This section describes how I searched for the pressure at which the density of TiSnPb2O6 (P4/mmm) equals 8.770 g/cm³ within 0.020 g/cm³, with calculations at the PBE level in VASP. Only 0, 3, 6 and 9 GPa can be used as settings.

Starting at 0 GPa, I obtain 8.459 g/cm³. At this point the result was too low. It is known that pressure raises the density, so the next run used 3 GPa and gave 8.615 g/cm³. Drawing a straight line through the two most recent results puts the target at roughly 6.0 GPa. The nearest setting I can use is 6 GPa. It gives 8.761 g/cm³. This falls within the tolerance, which ends the search after three runs.